Given 8 films with (11-20) faces that contain phosphorus, we look for one whose ionisation energy equals 5.599 eV within 0.030 eV, calculating candidates one by one with PBEsol in GPAW 26.7.0. These calculations start from structures relaxed with PBE. Values of band gap for the candidates, known from earlier calculations, are given in the table.

```json
[
  {"candidate": "GaAlP2(11-20)", "crystal structure": "P3m1", "film": "9.7 Å", "band gap (eV)": 1.6},
  {"candidate": "InBPN(11-20)", "crystal structure": "R3m", "film": "10.2 Å", "band gap (eV)": 0.2},
  {"candidate": "In2AsP(11-20)", "crystal structure": "R3m", "film": "8.6 Å", "band gap (eV)": 1.0},
  {"candidate": "GaInP2(11-20)", "crystal structure": "P3m1", "film": "6.1 Å", "band gap (eV)": 1.1},
  {"candidate": "Al2GaAsP2(11-20)", "crystal structure": "P3m1", "film": "7.9 Å", "band gap (eV)": 1.2},
  {"candidate": "GaInSbP(11-20)", "crystal structure": "R3m", "film": "8.6 Å", "band gap (eV)": 0.9},
  {"candidate": "AlGa2P3(11-20)", "crystal structure": "P3m1", "film": "3.9 Å", "band gap (eV)": 2.0},
  {"candidate": "AlIn2AsP2(11-20)", "crystal structure": "P3m1", "film": "8.3 Å", "band gap (eV)": 1.3}
]
```

For films with (11-20) faces that contain phosphorus, earlier results indicate that the ionisation energy is mostly higher where the band gap is larger. The choice of candidates follows this trend.

A first calculation, for GaInP2(11-20), yields an ionisation energy of 5.565 eV. This is too low, so a crystal with a larger band gap is tried next: Al2GaAsP2(11-20), whose band gap is 1.2 eV. It gives 5.492 eV. Contrary to the expected trend, Al2GaAsP2(11-20) lies further from the target. The band gap alone does not decide the outcome, and we proceed. Since the result falls short of the target, the next candidate should have a larger band gap. AlIn2AsP2(11-20) is chosen (1.3 eV), and 5.344 eV is obtained. The result for AlIn2AsP2(11-20) moved away from the target, against the rule of thumb. The band gap is therefore not the only factor. The search continues. To raise the result, we selected GaAlP2(11-20), whose band gap of 1.6 eV was larger, and obtained 5.581 eV. The result for GaAlP2(11-20), 5.581 eV, satisfies the condition. The search ends after four runs.